The lattice parameter c of SrCuPbO3 (Imm2) depends on the pressure. We look for the pressure at which it equals 12.7675 Å, within 0.0100 Å. All runs use MACE-MPA-0 in MACE. The allowed settings are 0, 2.5, 5 and 10 GPa, and no others.

The first run is at 0 GPa. It gives 12.8934 Å. We have a value that is too high. It is known that pressure usually shortens the lattice parameters. That points the search toward 2.5 GPa. With 2.5 GPa we obtain 12.8238 Å. The linear estimate is 4.5 GPa. Of the available settings, 5 GPa is nearest. It yields 12.7633 Å. The value matches the target within the tolerance. The search is complete after three runs.